# Finding the pressure that gives AlGaSe5 (I-4) a chosen static permittivity

For AlGaSe5 (I-4), the static permittivity should reach 21.2, within 0.1. The task is to find the pressure at which this happens. Each run is an r2SCAN+D3(BJ)-ATM calculation in the unnamed plane-wave code. The set of possible settings is 0, 0.5, 1, 1.5 and 2 GPa, and no others can be run.

The first calculation is at 0 GPa. The result is 22.5. A value above the target at the end of the range leaves only one direction open. The run with 1 GPa comes next and gives 21.5. A straight line through the last two runs reaches the target at about 1.30 GPa. The nearest available setting is 1.5 GPa. It gives 21.1. The result matches 21.2 within the tolerance. So the search stops after three runs.

The following table gives each run in the order of calculation.

| pressure (GPa) | static relative permittivity |
|---|---|
| 0 | 22.5 |
| 1 | 21.5 |
| 1.5 | 21.1 |